Here is how I found the biaxial strain in the (001) plane at which ZrNbCN (P4/mmm) has a volume per atom of 12.04 Å³, to within 0.03 Å³. All runs were done with PET-OMat-S in UPET 0.3.1. Bear in mind that the calculations can be set up at 0, +1.2, +2.4 and +3.6 % and at no other settings.

To begin with I tried +2.4 %, which gave 12.26 Å³. The value so far was too high, and since stretching a crystal usually gives it more volume, the next setting had to lie on the side that corrects this. I chose 0 %, which gave 11.83 Å³. A linear estimate from the last two runs gives roughly +1.2 %, and since +1.2 % is the nearest available setting, I ran that and obtained 12.04 Å³. Since this lies within the tolerance, the search was complete after three runs.